We have 8 crystals of space group C2 and want one with a Debye temperature of 252.5 K, allowing 10.0 K. Calculations with SevenNet-0 in SevenNet 0.13.0 are made for one candidate at a time. Below is the mean nearest-neighbour distance of each candidate, taken from earlier calculations.

| candidate | mean nearest-neighbour distance (Å) |
|---|---|
| LaYSi2O7 | 1.77 |
| Si3Ge2SnN8 | 1.78 |
| TiGe2O6 | 1.76 |
| In2Ag2Se3S | 2.58 |
| Hf3Si3N8 | 1.81 |
| La3YTe4O4 | 2.56 |
| YScTaNbO8 | 1.97 |
| CdSi2GeO7 | 1.71 |

We let earlier results for crystals of space group C2 guide the choice. In those, a larger mean nearest-neighbour distance mostly came with a lower Debye temperature. The search opens with YScTaNbO8. Its Debye temperature is 439.9 K. Since we are above the target, we choose a crystal with a larger mean nearest-neighbour distance. La3YTe4O4, at 2.56 Å, gives 249.5 K. The search is finished, since this crystal comes close enough to 252.5 K. It took two runs.